### Target substitution energy within point defects in crystals that contain platinum

Task: among 13 point defects in crystals that contain platinum, find one with a substitution energy of -1.8 eV to within 0.1 eV. Candidates are calculated one after another with PBEsol in the unnamed plane-wave code. Each candidate's change in volume per atom is known from previous calculations and listed below.

```
candidate    crystal structure                                                                defect  change in volume (%)
PtS                   P4_2/mmc  Cl-doped, −0.75% biaxial strain in the (001) plane, cell of 32 atoms                 0.670
PtTeS                       Cm                                             P-doped, cell of 36 atoms                -1.545
Fe6PdPt                 P4/mmm                                            Ni-doped, cell of 32 atoms                -0.199
AuPt                   WC type                                            Li-doped, cell of 36 atoms                -0.845
CoPtSi2                 Pmn2_1                                            Ag-doped, cell of 32 atoms                 0.414
Pt5Rh                   P4/mmm                                            Pd-doped, cell of 54 atoms                -0.070
ScPtSb            half-Heusler                                            Zr-doped, cell of 48 atoms                 0.194
PtN2                      Pa-3                                            Cd-doped, cell of 48 atoms                 1.481
Ag3Pt               Cu3Au type                                            Pd-doped, cell of 32 atoms                -0.034
Ni2Pt2SiGe3                 Pm                                            Zn-doped, cell of 32 atoms                -0.125
PtSi                      Pnma                                            Re-doped, cell of 32 atoms                -0.335
Pt2Si                     P31m                                            Pd-doped, cell of 27 atoms                -0.156
NbPt2Si3                Pmc2_1                                            Ge-doped, cell of 24 atoms                 0.651
```

Among point defects in crystals that contain platinum, a larger change in volume per atom mostly goes with a higher substitution energy in earlier results. We use that to guide the choice.

Pd-doped Pt2Si goes first and gives -0.4 eV.

Since the value exceeds the target, the next candidate is Li-doped AuPt, whose change in volume per atom is smaller at -0.845 %. Its result is -1.8 eV.

That matches -1.8 eV within the tolerance, so this is our crystal.